## Pressure needed to reach a target median optical transition energy in SrSnO3 (I4/mcm)

For SrSnO3 (I4/mcm), the question is which pressure gives a median optical transition energy of 8.89 eV, within 0.02 eV. Calculations with PBEsol, run in VASP, are used to answer it. For this question, results exist at 0, 1.5, 3 and 6 GPa only.

The search starts at 0 GPa, and the value there is 8.39 eV.

Run one used an extreme setting and fell short of the target. With only one direction left to try, 3 GPa came next and gave 8.66 eV.

Drawing a straight line through the last two points gives about 5.6 GPa for the target. The nearest setting we can use is 6 GPa. It gives 8.88 eV.

That result is close enough to the target of 8.89 eV, and no further runs are needed.